The biaxial strain in the (001) plane at which the mean nearest-neighbour distance of HfSiSnO6 (P2) reaches 1.7660 Å, within 0.0005 Å, was sought by calculations at the MACE-MPA-0 level with MACE. Calculations can be performed only at the following settings: -2, -1, 0, +1 and +2 %.

Initially, 0 % was used, and 1.7687 Å was obtained. So far the result is too high. It is known that stretching a crystal usually moves its atoms apart. Accordingly, −2 % is chosen as the next setting, and 1.7642 Å is obtained.

The last two results, joined by a straight line, place the target at about −1.2 %. At −1 %, the nearest setting available, 1.7663 Å was obtained. This lies within the tolerance, and the search is ended.